**Biaxial strain in the (001) plane as a handle on the mean nearest-neighbour distance of CdF2 (fluorite)**

The goal is a mean nearest-neighbour distance of 2.3053 Å, within 0.0020 Å, for CdF2 (fluorite). The setting to adjust is the biaxial strain in the (001) plane, and each run uses PBEsol in VASP. Runs can only be set up at the following settings: -3.6, -2.4, -1.2 and 0 %.

A first calculation at 0 % yields 2.3366 Å. So far the result is too high, and it is known that stretching a crystal usually moves its atoms apart. The search therefore continues with -2.4 % and obtains 2.3158 Å. Next, a linear estimate from the last two runs gives about -3.6 %, so the run is made at -3.6 %. It gives 2.3064 Å. The target of 2.3053 Å is now met within the tolerance, and the search is complete.

For reference, here are the runs just described, listed in the order in which they were done.

| strain (%) | mean nearest-neighbour distance (Å) |
|---|---|
| 0 | 2.3366 |
| -2.4 | 2.3158 |
| -3.6 | 2.3064 |